Determination of the biaxial strain in the (001) plane that yields a target minimum direct gap in SiGe3Sn2N8 (C2)

The question addressed here is at which biaxial strain in the (001) plane the minimum direct gap of SiGe3Sn2N8 (C2) reaches 1.09 eV, within 0.02 eV. It is answered by PBE calculations in Quantum ESPRESSO. Only the settings 0, +1.2, +2.4 and +3.6 % are accessible to the calculations.

At +2.4 %, the first calculation yields 0.94 eV.

The first result lies below the target, but the direction in which to proceed cannot be inferred from one run. At 0 %, the value is 1.20 eV.

From a linear estimate based on the last two runs, the target lies at about +1.0 %. The next run is therefore made at +1.2 %, the nearest available setting, and gives 1.10 eV.

The result is within the tolerance, so the search is complete after three runs.

All runs discussed in this section are summarised in the table below, in the order of execution.

| strain (%) | minimum direct gap (eV) |
|---|---|
| 2.4 | 0.94 |
| 0 | 1.20 |
| 1.2 | 1.10 |